Finding the biaxial strain in the (0001) plane that gives SnS2 (CdI2 type) a chosen mean nearest-neighbour distance

For SnS2 (CdI2 type), we search for the biaxial strain in the (0001) plane at which the mean nearest-neighbour distance equals 2.5732 Å within 0.0010 Å. All runs use PBEsol+D3 in GPAW. Only 0, +1, +2 and +3 % are available as settings for the runs.

The search begins at 0 %, which gives 2.5638 Å. We know that stretching a crystal usually moves its atoms apart. With the current value too low, this points to +2 %, which yields 2.5833 Å. A linear estimate puts the target at about +1.0 %. The closest available setting is +1 %, which yields 2.5734 Å. The result meets the target 2.5732 Å within the tolerance, and we stop here after three runs.